The goal is a density of 5.341 g/cm³, within 0.009 g/cm³, for ZnIn2Te4 (I-4), and the setting we vary is the biaxial strain in the (001) plane. All runs use PBE in VASP. Because runs can only be done at -1.6, -0.8, 0, +0.8 and +1.6 %, the question has to be settled at one of these settings.

A first run at 0 % comes out at 5.428 g/cm³. Our current value is too high. Physics points the way here: stretching a crystal usually lowers its density. Following that, we moved to +0.8 % and obtained 5.383 g/cm³. A straight line through the last two runs reaches the target at about +1.55 %. The nearest available setting is +1.6 %, and it gives 5.339 g/cm³. The result is within the tolerance, which completes the search after three runs.